The search concerns 11 crystals that contain lanthanum, of which one with a volume per atom of 13.92 Å³ (within 0.30 Å³) is wanted. Each volume per atom is calculated separately with SevenNet-0 in SevenNet 0.13.0. The table below gives the mean atomic mass, which is known beforehand for each candidate.

```
candidate    structure  mean atomic mass (u)
La2Ti2O7        Cmc2_1                    44
Cs2LaTa2O8      P4/mmm                    69
LaScO3             R3c                    46
La2GaNi2As        Imm2                    90
LaFeGe3           I4mm                    83
LaCrO3        P6_3/mmc                    48
LaNi2Si           R-3m                    71
NaLaZr2O6         Imm2                    44
LaRhGe3           I4mm                    92
LaAl2Bi5O12         Cm                    71
Ba3LaTa3O12        R3m                    68
```

For crystals that contain lanthanum, a higher mean atomic mass has mostly been found together with a larger volume per atom. The next candidate is chosen on this basis.

The search starts with LaFeGe3, giving 19.13 Å³.

The value lies above the target. The next candidate, LaCrO3, has a lower mean atomic mass (48 u) and yields 14.64 Å³.

Too high a value is obtained, so the search moves to a lower mean atomic mass. For La2Ti2O7, with 44 u, the result is 13.07 Å³.

From a linear estimate through the last two results, the target corresponds to a mean atomic mass of about 46 u. The closest remaining candidate is LaScO3, with 46 u, which yields 13.81 Å³.

The target of 13.92 Å³ is met by LaScO3, with 13.81 Å³, after four runs.